Which of 14 crystals of the CsCl type comes to a longitudinal speed of sound of 4.573 km/s, within 0.100 km/s, was determined through successive SevenNet-0 calculations in SevenNet, one candidate per run. Earlier calculations give the mean nearest-neighbour distance for each candidate, as shown below.

```
candidate  mean nearest-neighbour distance (Å)
YIr                                      2.977
InPd                                     2.865
AlNi                                     2.499
LiMg                                     2.971
LiGd                                     3.250
LaZn                                     3.256
AlCo                                     2.473
ScCu                                     2.819
GdCu                                     3.039
WMo                                      2.753
AlIr                                     2.614
NiB                                      2.174
MnZn                                     2.607
NiGe                                     2.555
```

Earlier results for crystals of the CsCl type show that those with a larger mean nearest-neighbour distance mostly have a lower longitudinal speed of sound, and this trend guided the choice.

A calculation for AlCo, the first candidate, yields 6.910 km/s. The value being too high, the search turns to YIr, which has a larger mean nearest-neighbour distance (2.977 Å). Its calculated value is 3.788 km/s. The straight line connecting the two most recent results reaches the target at a mean nearest-neighbour distance of about 2.850 Å, so InPd, with 2.865 Å, is calculated next. It gives 3.600 km/s. Against the general tendency, InPd lies further from the target, indicating that other factors besides the mean nearest-neighbour distance play a part. As the value is below the target, AlIr is chosen next for its smaller mean nearest-neighbour distance of 2.614 Å, and it gives 4.573 km/s. Its result meets the target of 4.573 km/s within the tolerance, which identifies it as the crystal sought.